Protocol: setting the band gap of Bi2Sb2Te3S3 (R3m) through the biaxial strain in the (001) plane

The aim of this experiment is to find the biaxial strain in the (001) plane at which Bi2Sb2Te3S3 (R3m) has a band gap of 0.332 eV, with a tolerance of 0.006 eV. The runs use PBE+D3(BJ) in VASP. Calculations are available only at the following settings: 0, +1, +2 and +3 %.

At 0 %, the starting point, the calculation gives 0.420 eV. The value obtained at the extreme setting used first is too high. This leaves only the settings on one side to be examined, beginning with +1 %, for which the calculation gives 0.362 eV. The last step went the right way but not far enough, so the next run is at +3 %, further on. It gives 0.306 eV. A straight line through the last two runs reaches the target at about +2.1 %. The nearest available setting is +2 %, which gives 0.333 eV. That is within the tolerance, and no further run is needed.